Among 10 crystals that contain gallium, we seek one with a band gap of 2.514 eV within 0.100 eV. The calculations use TM as implemented in VASP, one candidate at a time. All structures had been relaxed with r2SCAN before these calculations. The following table gives the known mean atomic mass for all candidates.

| candidate | structure | mean atomic mass (u) |
|---|---|---|
| Ga2Se3 | Cc | 75.27 |
| GaAlN2 | Pmc2_1 | 31.18 |
| HfGa2 | P6/mmm | 105.98 |
| GaCuSe2 | I-42d | 72.80 |
| GaAl3N4 | P6_3mc | 25.84 |
| GaSiP | R3m | 42.93 |
| Ti3GaN2 | P6_3/mmc | 40.22 |
| Sc6Ga2O | Fm-3m | 47.24 |
| ScHfGa4 | Pmmm | 83.72 |
| Ga2O3 | C2/m | 37.49 |

In earlier results for crystals that contain gallium, a higher mean atomic mass usually accompanies a smaller band gap. Candidates are chosen with this in mind.

The search begins with HfGa2. Its band gap is 0.000 eV. This falls short of the target. The next candidate has a lower mean atomic mass. We choose GaCuSe2, with 72.80 u, which yields 0.403 eV. The result undershoots. A lower mean atomic mass should help, so we take Ga2O3 (37.49 u). It returns 2.446 eV. It matches 2.514 eV within the tolerance. The search ends after three runs.